Picking a crystal by its effective electron mass among crystals of space group P-1 that contain oxygen

Which of these 10 crystals of space group P-1 that contain oxygen has an effective electron mass of 0.67 mₑ, within 0.01 mₑ? We'll check them one by one, using PBE in GPAW 26.7.0.

First, the band gap of each candidate. These come from earlier calculations.

| candidate | band gap (eV) |
|---|---|
| Rb4SnO4 | 2.2 |
| HfSi2SnO8 | 2.6 |
| Na4TeO5 | 2.0 |
| HfSiSn2O8 | 2.4 |
| VBi2SbO8 | 1.1 |
| Pb2B2O5 | 2.7 |
| Hf2SiGeO8 | 2.7 |
| AlInAg2O4 | 0.8 |
| HfSiGe2O8 | 2.1 |
| MgZnH4Se2O10 | 3.1 |

Earlier results for crystals of space group P-1 that contain oxygen show a pattern. Those with a larger band gap mostly have a larger effective electron mass. We use that to pick the next candidate. We start with Rb4SnO4. Its effective electron mass comes out at 0.40 mₑ. Below target. Next is MgZnH4Se2O10, whose band gap is larger, at 3.1 eV. We get 0.92 mₑ. The value is too high, so we move to a smaller band gap. We take HfSiSn2O8 (2.4 eV) and get 0.30 mₑ. The value is too low, so we move to a larger band gap. We take Pb2B2O5 (2.7 eV) and get 0.67 mₑ. That is within the tolerance of the target. So we have found it, after four runs.